Among 8 crystals that contain beryllium, one with a band gap of 0.85 eV, within 0.10 eV, was sought. Each candidate was calculated in turn with PW91 in FLEUR. Relaxed structures were taken from prior r2SCAN calculations.

Each candidate's mean atomic mass was known beforehand, as listed here.

| candidate | mean atomic mass (u) |
|---|---|
| BeCd2SeS2 (P3m1) | 63 |
| Lu2BeP2S (P-6m2) | 75 |
| BeSe (P4_2/mnm) | 44 |
| BeS (P4_2/mnm) | 21 |
| Sc2BeP2S (P-6m2) | 32 |
| TaBe2 (cubic Laves) | 66 |
| BeO (P4_2/mnm) | 13 |
| BePb2SeS2 (P3m1) | 94 |

In earlier results for crystals that contain beryllium, those with a higher mean atomic mass mostly had a smaller band gap, and this trend guided the search.

1. The first calculation, for TaBe2, gave a band gap of 0.00 eV.
2. To raise the value, a lower mean atomic mass was needed. BeCd2SeS2, with a mean atomic mass of 63 u, came next and gave 0.92 eV.

The search ended here, since this crystal was the one being looked for.